# Finding the share of Si replaced by Hf that gives SiO2 (rutile) a set lattice parameter a

We calculate the lattice parameter a of SiO2 (rutile) with PET-OMAD-S in UPET at several values of the share of Si replaced by Hf until it equals 4.1976 Å within 0.0300 Å. The search is restricted to the settings 0, 25, 50, 75 and 100 %.

The run at 25 % comes out at 4.3659 Å. This is too high. To find the direction, a second run at 0 % gives 4.1954 Å. The result is close enough to 4.1976 Å, so the search is complete after two runs.